# The quasiparticle mass enhancement of crystals that contain vanadium and the search for a wanted value

Which of 15 crystals that contain vanadium has a quasiparticle mass enhancement of 1.512, within 0.040? Calculations with PBEsol+DMFT in w2dynamics 1.1.5 on the bands of Quantum ESPRESSO 7.5 answer this, one candidate at a time. The crystal structures used here had been relaxed beforehand with r2SCAN. The DMFT results are for the paramagnetic state at 600 K. The maximum lasting d-shell moment of each candidate is already known from earlier calculations and is listed in the following table.

```json
[
  {"candidate": "VCo2Si2 (I4/mmm)", "max. lasting moment of a d shell (μB)": 0.7},
  {"candidate": "TiTaVN3 (P-6)", "max. lasting moment of a d shell (μB)": 0.2},
  {"candidate": "VNi3 (I4/mmm)", "max. lasting moment of a d shell (μB)": 0.2},
  {"candidate": "ZrV2CN2 (Imm2)", "max. lasting moment of a d shell (μB)": 0.5},
  {"candidate": "VB2 (P6/mmm)", "max. lasting moment of a d shell (μB)": 0.1},
  {"candidate": "Hf3VCo4 (Im-3m)", "max. lasting moment of a d shell (μB)": 1.7},
  {"candidate": "V2In (I4/mmm)", "max. lasting moment of a d shell (μB)": 0.3},
  {"candidate": "TiVC (P4/nmm)", "max. lasting moment of a d shell (μB)": 0.4},
  {"candidate": "TaVNi4 (Pmmn)", "max. lasting moment of a d shell (μB)": 0.3},
  {"candidate": "HfV3Co4 (Im-3m)", "max. lasting moment of a d shell (μB)": 0.8},
  {"candidate": "Zr2V2SeS7 (Cm)", "max. lasting moment of a d shell (μB)": 1.0},
  {"candidate": "VWB4 (Pmmm)", "max. lasting moment of a d shell (μB)": 0.3},
  {"candidate": "CaVO3 (Pnma)", "max. lasting moment of a d shell (μB)": 0.4},
  {"candidate": "TiTaV2Ge2 (P4mm)", "max. lasting moment of a d shell (μB)": 0.1},
  {"candidate": "VPt (Pmma)", "max. lasting moment of a d shell (μB)": 0.5}
]
```

Previous calculations on crystals that contain vanadium indicate that the quasiparticle mass enhancement is mostly larger where the maximum lasting d-shell moment is larger. This relation, limited to crystals that contain vanadium, is used to choose the next candidate.

The first candidate is VCo2Si2, whose quasiparticle mass enhancement comes out as 1.620. Since the result exceeds the target, we turn to a smaller maximum lasting d-shell moment and take ZrV2CN2, with 0.5 μB, which gives 1.504. That agrees with 1.512 within the tolerance, so this crystal is the one we were looking for.